## Search for the biaxial strain in the (0001) plane that yields a target volume per atom in In6WO12 (R-3)

This search addresses the biaxial strain in the (0001) plane at which In6WO12 (R-3) attains a volume per atom of 12.269 Å³ (tolerance 0.020 Å³), using VASP 6.6.1 at the PBEsol level. No settings other than -1.5, -0.75, 0, +0.75 and +1.5 % were available for the calculations.

At 0 %, a value of 12.361 Å³ is obtained.

The current value was too high. Given that stretching a crystal usually gives it more volume, a run at -1.5 % was carried out, and 12.159 Å³ was found.

A linear estimate from the last two runs places the target near -0.68 %, so the closest available setting, -0.75 %, is used next and yields 12.259 Å³.

The result falls within the tolerance, and the search was terminated at this point.

The calculations described above are collected below, ordered as they were performed.

\begin{tabular}{lr}
\hline
strain (\%) & volume per atom (Å³) \\
\hline
0 & 12.361 \\
-1.5 & 12.159 \\
-0.75 & 12.259 \\
\hline
\end{tabular}